### Tuning the minimum direct gap of SiGe (P3m1) by strain along [11-20] under uniaxial stress

For SiGe (P3m1), the strain along [11-20] under uniaxial stress is sought at which the minimum direct gap comes to 0.35 eV, with a tolerance of 0.02 eV. Each run uses SCAN as implemented in VASP 6.6.1. The available runs are restricted to the settings 0, +1.2, +2.4 and +3.6 %.

Starting at +2.4 %, the calculation returns 0.48 eV. As the value is too high and its dependence on the setting is not yet known, the next run is placed at +3.6 %. It gives 0.34 eV. At +3.6 % the result is 0.34 eV, which meets the target of 0.35 eV. The search took two runs.